The aim is to find the strain along [11-20] under uniaxial stress at which TaSe2 (P6_3/mmc) has a mean nearest-neighbour distance of 2.625 Å to within 0.001 Å. Each run is an rVV10 calculation in the unnamed code. Only -3, -2, -1 and 0 % can be used as settings for the runs.

A first calculation at −2 % returns 2.623 Å. The current value is too low. It is known that stretching a crystal usually moves its atoms apart. Accordingly, 0 % comes next and yields 2.635 Å. Between −2 % and 0 % the value crosses the target, so −1 % is chosen next. It gives 2.629 Å. Neither −2 % nor −1 % gives a result within the tolerance, although the target of 2.625 Å lies between them and no setting exists in between. The best is −2 %, with 2.623 Å. A straight line through both results meets the target at roughly −1.7 %.